Using PET-OMAD-S in UPET, we calculate the transverse speed of sound of 12 crystals of four elements one at a time until one reaches 2.115 km/s, within 0.100 km/s. Below we list the mean atomic mass of the candidates, known beforehand.

| candidate | structure | mean atomic mass (u) |
|---|---|---|
| HgPbTeS | Pmm2 | 141.86 |
| Lu4Sb2AsP | P2/m | 131.16 |
| ScVNO | R3m | 31.48 |
| Y6ScGaN8 | P2/m | 47.51 |
| TiVW2N2 | Imm2 | 82.42 |
| Si4Ge6SnPb | Pm | 72.84 |
| HfSi2SnO8 | Cmmm | 40.11 |
| Hf2SiGeO8 | Pmmm | 48.81 |
| Zr2TaNbN4 | Cm | 64.04 |
| Sc4Sb2AsP | P2/m | 66.16 |
| Ta2NbMoP4 | Pmm2 | 84.33 |
| ScGa2Cu3O6 | C2/m | 39.25 |

Earlier results on crystals of four elements point to a trend: where the mean atomic mass is higher, the transverse speed of sound is mostly lower. This trend guides the choice. Our first choice, Hf2SiGeO8, yields 3.563 km/s. Since the value lies above the target, we move to a higher mean atomic mass and take Ta2NbMoP4, at 84.33 u. It yields 3.464 km/s. The value is too high. Next comes Lu4Sb2AsP, whose mean atomic mass of 131.16 u is higher, and it gives 1.520 km/s. The three runs do not produce a match. We expect the wanted crystal to have a mean atomic mass between 84.33 u and 131.16 u, based on the results so far and the guiding rule, yet no untried candidate falls between these values. The closest result remains 1.520 km/s, for Lu4Sb2AsP.